**Search over biaxial strain in the (100) plane for a chosen reflectance at 589 nm of Mg2SiSnAs4 (I-4)**

For Mg2SiSnAs4 (I-4) we search for the biaxial strain in the (100) plane that gives a reflectance at 589 nm of 36.83 % within 0.10 %. Each run is an r2SCAN calculation in VASP. Only -2, -1, 0, +1 and +2 % are available as settings for a run.

Our first setting is 0 %. It gives 36.01 %.

We are below the target and do not yet know which way to move. So the next run is at +2 %, which gives 37.89 %.

From the last two runs, a straight line predicts the target at roughly +0.9 %. The nearest setting on offer is +1 %. It yields 36.84 %.

The result lies within the tolerance, and we stop the search at this point.

The runs described above are listed below in the order in which they were made.

```
strain (%)  reflectance at 589 nm (%)
0                               36.01
2                               37.89
1                               36.84
```